Exercise: at which biaxial strain in the (0001) plane does the volume per atom of BaPbF6 (R-3m) reach 15.65 Å³, within 0.03 Å³? We answer this with calculations using PBEsol in VASP. The allowed settings are -0.8, 0, +0.8 and +1.6 %. We cannot run a calculation at any other setting.

At +0.8 %, the first calculation gives 15.85 Å³.

We have a value that is too high. It is known that stretching a crystal usually gives it more volume. This points to 0 % as the next setting. That run gives 15.66 Å³. This is within the tolerance, so the search ends.